At which pressure does TaB2 (P6/mmm) have a mean nearest-neighbour distance of 1.9950 Å, within 0.0008 Å? This is determined with PBEsol calculations in VASP. Only the following settings are available for runs: 0, 2, 4 and 6 GPa.

The search begins at 0 GPa, with a result of 1.9968 Å.
The value is too high. Since pressure usually brings the atoms closer together, the next run uses 2 GPa, which gives 1.9929 Å.
Look at 0 GPa and 2 GPa. No other setting lies between them. The target of 1.9950 Å falls between their results. But both results miss the tolerance. So the search ends with 0 GPa as the closest, at 1.9968 Å. Drawing a straight line between the two results gives about 0.9 GPa.